We want to find the biaxial strain in the (0001) plane at which MgGeN2 (R-3m) has an in-plane stress of 5.562 GPa, give or take 1.000 GPa. To get there we run PBEsol calculations in the unnamed plane-wave code. The settings we can run are -2, -1, +1 and +2 %, and those are the only ones available to us.

Starting at −1 %, we get −5.815 GPa. The value so far is too low. We know that more stretching needs more tensile stress, so the next setting should be on the side this points to. That is +1 %, and it gives 5.281 GPa. That falls within the tolerance, so we are done.